At which strain along [010] under uniaxial stress does the volume per atom of TaNb3N4 (Pmm2) reach 10.914 Å³, within 0.010 Å³? Calculations with CHGNet 0.3.0+D3(BJ) in the chgnet package can answer this. Runs were possible at a fixed set of settings only. These were -3, -1.5, 0, +1.5 and +3 %.

The search begins at 0 %, with a result of 10.820 Å³. The current value is too low. Here the physics helps, since stretching a crystal usually gives it more volume. The next setting is therefore +3 %. It gives 10.914 Å³. The target is reached, and the search ends after two runs.